Which of the crystals of space group R3m has the wanted density

Which of 11 crystals of space group R3m has a density of 4.55 g/cm³, within 0.10 g/cm³? The density is calculated for one candidate at a time, with PET-OMAD-S in UPET. For every candidate, the mean atomic mass is already available:

| candidate | mean atomic mass (u) |
|---|---|
| BaZrPI | 97 |
| YAgSeO | 73 |
| ZnCd2HgSe2S2 | 89 |
| In8SbAs4P3 | 90 |
| ZnGeN2 | 42 |
| Ga5Sb4P | 87 |
| Hg5Se4S | 135 |
| Ge3PbTe4 | 117 |
| Y2Al2GaN5 | 37 |
| HfWSiC | 101 |
| CdHgSeS | 106 |

Among crystals of space group R3m, earlier results link mean atomic mass and density. A higher mean atomic mass mostly means a higher density. We pick candidates on that basis.

The calculation for HfWSiC comes first. It gives a density of 11.95 g/cm³.

That is too high. So a crystal with a lower mean atomic mass is next: Y2Al2GaN5, with 37 u. It gives 4.57 g/cm³.

This meets the target. Y2Al2GaN5 has 4.57 g/cm³.